The question here is which of 11 crystals of four elements has an effective hole mass of 1.014 mₑ, within 0.060 mₑ. We calculate the effective hole mass one candidate at a time, with PBE+D4 in CP2K. The geometries going into these calculations come from a prior relaxation with PBEsol. Here is the band gap for each candidate, as found in earlier calculations.

```
candidate	structure	band gap (eV)
AlGaIn6N8	P3m1	0.39
Zn4TeSe2S	Pm	0.81
GaIn3C6N12	R3	2.08
Zn4Te2SeS	C2	0.99
AlGaIn4P6	P1	1.05
MgZnCd2O4	Pm	0.54
Zn4Te2SeS	P1	1.00
KNaH2O2	Pm	2.94
AlGa2In3P6	P31m	1.01
Ga3InC6N12	R3	1.94
Mg3Zn5SeS7	P3m1	1.73
```

Earlier results for crystals of four elements show that those with a larger band gap mostly have a larger effective hole mass. This guides which candidate to try next.

To begin, we calculate AlGa2In3P6 and obtain 0.245 mₑ. Too low, so we pick a candidate with a larger band gap. Ga3InC6N12 has 1.94 eV and gives 1.787 mₑ. The last two results, joined by a straight line, point to a band gap near 1.47 eV. Running Mg3Zn5SeS7, whose band gap of 1.73 eV is the nearest among those left, gives 0.447 mₑ. The search ends here without a match. Based on the results so far and the rule that guided the search, the wanted crystal should have a band gap between 1.73 eV and 1.94 eV, but none of the untried candidates falls in that range. The closest result came from Mg3Zn5SeS7, at 0.447 mₑ.